Calculations with PBEsol in the unnamed plane-wave code determine which uniaxial strain along z brings the band gap of CdSe (wurtzite) to 0.49 eV, within 0.01 eV. The available settings are restricted to 0, +0.6, +1.2, +1.8, +2.4 and +3 %.

A first calculation at +0.6 % gives 0.52 eV. Since the value is too high and its dependence on the setting is not yet known, a second run is made at +1.2 %. It gives 0.49 eV. This is within the tolerance of the target, and the search stops after two runs.